The target is a maximum atomic spin moment of 7.1 μB, within 0.2 μB, among 10 crystals that contain lutetium. Each candidate is calculated separately with PBE+U in VASP 6.6.1. Earlier calculations supply the following values of volume per atom:

| candidate | volume per atom (Å³) |
|---|---|
| EuLu2Se4 (Pnma) | 26.8 |
| LiLuCrO4 (P4/nmm) | 11.3 |
| Lu3VO7 (C222_1) | 12.2 |
| LuMn4Cu3O12 (Im-3) | 10.1 |
| EuLuCuS3 (Cmcm) | 21.1 |
| Lu2YFe3O9 (Cmc2_1) | 12.4 |
| Lu3MnO6 (Cmc2_1) | 12.5 |
| Ca3LuNiO6 (R-3c) | 12.4 |
| LuV4Co3O12 (C2/m) | 10.3 |
| Gd2Lu3Tl3 (P6_3/mcm) | 28.9 |

Among crystals that contain lutetium, a larger volume per atom mostly goes with a larger maximum atomic spin moment, according to earlier results. The search uses this. The first candidate is Ca3LuNiO6, with a maximum atomic spin moment of 1.4 μB. That is too low, so a crystal with a larger volume per atom comes next: Gd2Lu3Tl3, with 28.9 Å³. It gives 7.0 μB. This crystal is the one looked for, found after two runs.